Problem: which of 11 crystals of space group Pmma has a Debye temperature of 412 K, within 10 K? The Debye temperature is calculated for one candidate at a time with PET-OMat-S in UPET.

The mean nearest-neighbour distance of each candidate is known from earlier calculations and is listed in the table below.

| candidate | mean nearest-neighbour distance (Å) |
|---|---|
| FeCoB2 | 1.9646 |
| Al2CoNi | 2.4754 |
| Ni3PdSiGe | 2.3856 |
| TiNbCo4 | 2.4813 |
| CoNiP2 | 2.2953 |
| NbPdSi2 | 2.5438 |
| HfIrSi2 | 2.5493 |
| SrGaSi | 2.7118 |
| NbVW2Si4Ge4 | 2.6381 |
| RuWO5 | 1.9180 |
| AgHgSCl | 2.5089 |

Since earlier results for crystals of space group Pmma show that a larger mean nearest-neighbour distance mostly comes with a lower Debye temperature, the mean nearest-neighbour distance serves as a guide.

The first candidate is FeCoB2, whose Debye temperature comes out as 736 K.

To bring the value down, Al2CoNi is calculated (mean nearest-neighbour distance 2.4754 Å, larger): 417 K.

Since this crystal meets the target, the search is complete after two runs.